So, for SiGe (R-3m): which biaxial strain in the (0001) plane brings its volume per atom to 22.690 Å³, to within 0.040 Å³? We'll work it out with optB88-vdW, using CP2K. Keep in mind that the choices are -0.75, 0, +0.75 and +1.5 %. We can't do a run at any other setting.

Our first run is at 0 %, and it comes out at 22.151 Å³.

So far the result is too low. The physics helps here: stretching a crystal usually gives it more volume. Following that, we pick +0.75 %, which comes out at 22.429 Å³.

From a straight line through the last two runs, the target should be around +1.45 %. We run at +1.5 %, the nearest available setting, and get 22.711 Å³.

This is close enough to 22.690 Å³, within the tolerance, so the search is done after three runs.